This section follows a search for the biaxial strain in the (001) plane that gives Ba2TaFeO6 (P4/mmm) a mean nearest-neighbour distance of 2.1820 Å, within 0.0010 Å, the mean nearest-neighbour distance being calculated with PET-OMat-S in UPET. At our disposal are runs at the settings -1.6, -0.8, 0, +0.8 and +1.6 % and at no others, and it is within this set that the answer has to be found.

A first calculation at +0.8 % yields 2.1757 Å. It is known that stretching a crystal usually moves its atoms apart. With the current value too low, this fixes the side on which the search must continue, and the run with +1.6 % returned 2.1826 Å. With this value inside the tolerance, the search comes to an end. An interpolation between the runs places the point of exactly 2.1820 Å at about +1.530 %.